Calculations with PBEsol+U in VASP were performed for one candidate at a time, in order to identify among 8 crystals with the cubic perovskite structure that contain oxygen one whose band gap is 3.3 eV, within 0.1 eV. Relaxation of the crystal structures had been carried out with PBEsol before these calculations. The candidates are listed below together with their known mean atomic mass.

| candidate | mean atomic mass (u) |
|---|---|
| KTaO3 | 53.61 |
| BiFeO3 | 62.56 |
| SrTiO3 | 36.70 |
| RuBiO3 | 71.61 |
| SrCoO3 | 38.91 |
| TiBiO3 | 60.97 |
| ScBiO3 | 60.39 |
| SrZrO3 | 45.37 |

The selection was guided by earlier results for crystals with the cubic perovskite structure that contain oxygen, in which a higher mean atomic mass is mostly accompanied by a smaller band gap. First, KTaO3 was calculated, yielding a band gap of 2.1 eV. A crystal with a lower mean atomic mass was needed after this low value, and SrZrO3, at 45.37 u, was calculated, giving 3.3 eV. This crystal is thus the one that was looked for, and no further candidates were calculated.